## Distance to the site's neighbours of HfGe2Sn (R3m) as a function of share of Ge replaced by As

For HfGe2Sn (R3m), the aim is a distance to the site's neighbours of 2.6847 Å within 0.0002 Å, reached by varying the share of Ge replaced by As. The runs use PBE in the unnamed code. Calculations are available only at the settings 0, 7.14, 12.5 and 25 %.

Starting at 7.14 %, the calculation returns 2.6841 Å. As the value falls short of the target and the direction of change is not yet known, a further run at 25 % is made. It yields 2.6862 Å.

By a linear estimate through the last two points, the target lies at about 12.2 %. The next run therefore uses 12.5 % and gives 2.6847 Å. This satisfies the tolerance, which concludes the search.